The target is a band gap of 3.350 eV with a tolerance of 0.200 eV, among 11 crystals that contain nitrogen. Calculations use r2SCAN+D3(BJ)-ATM in the unnamed code, one candidate at a time. Before these calculations, the structures were relaxed with PBEsol.

Known values of mean atomic mass for all candidates:

```json
[
  {"candidate": "Si2GeN4 (Pm)", "mean atomic mass (u)": 26.4},
  {"candidate": "Y2ScGaN4 (R-3m)", "mean atomic mass (u)": 43.6},
  {"candidate": "TaSiN2 (P3m1)", "mean atomic mass (u)": 59.3},
  {"candidate": "AlAsN2O (Cc)", "mean atomic mass (u)": 29.2},
  {"candidate": "YScGaInN4 (R3m)", "mean atomic mass (u)": 46.8},
  {"candidate": "TaGaN2 (P3m1)", "mean atomic mass (u)": 69.7},
  {"candidate": "ZrHf2Sn3N8 (P1)", "mean atomic mass (u)": 65.5},
  {"candidate": "Zr3C2N (P6_322)", "mean atomic mass (u)": 52.0},
  {"candidate": "HfSi4GeN8 (Pm)", "mean atomic mass (u)": 34.0},
  {"candidate": "TaAlN2 (P3m1)", "mean atomic mass (u)": 59.0},
  {"candidate": "Zr3CN (R3m)", "mean atomic mass (u)": 59.9}
]
```

The choice follows a trend from earlier results for crystals that contain nitrogen: where the mean atomic mass is higher, the band gap is mostly smaller.

TaGaN2 is calculated first and gives 0.000 eV.

The value is too low. Moving to a lower mean atomic mass, we take Y2ScGaN4, whose mean atomic mass is 43.6 u, and obtain 0.964 eV.

Since the value falls short of the target, we pick Si2GeN4, with a lower mean atomic mass of 26.4 u. Its result is 4.207 eV.

A straight line through the last two results puts the target at a mean atomic mass of about 30.9 u. Of the remaining candidates, AlAsN2O comes nearest (29.2 u) and gives 3.780 eV.

Drawing a straight line through the last two points gives a mean atomic mass of about 32.0 u for the target. HfSi4GeN8, with 34.0 u, is the nearest remaining candidate and gives 3.365 eV.

This crystal is the match, and the search concludes.